Which crystal should we pick? The candidates are 9 crystals that contain magnesium. The goal is a Young's modulus of 31 GPa, within 7 GPa. We compute the Young's modulus of each candidate separately, with PBEsol in CP2K.

Each candidate's mean nearest-neighbour distance is known from earlier calculations. The table lists them.

```
candidate,structure,mean nearest-neighbour distance (Å)
MgRh,CsCl type,2.7010
CaMgTe4,P2_1/c,2.8839
MgF2,fluorite,2.1423
BaMgTe4,P2_1/c,2.9563
MgZnO2,P4/mmm,2.1395
MgO,rock salt,2.1259
MgAlInO4,R3m,1.9560
MgSnO3,cubic perovskite,2.1850
Mg3PCl3,Pm-3m,2.5993
```

We can use a trend seen in crystals that contain magnesium. Those with a larger mean nearest-neighbour distance mostly have a lower Young's modulus. We begin with Mg3PCl3. Its calculated Young's modulus is 91 GPa. Too high, so the next pick has a larger mean nearest-neighbour distance. That is CaMgTe4, at 2.8839 Å, and it comes out at 47 GPa. Since the value exceeds the target, the next candidate should have a larger mean nearest-neighbour distance. This is BaMgTe4, at 2.9563 Å, which yields 29 GPa. This crystal is the one we were looking for.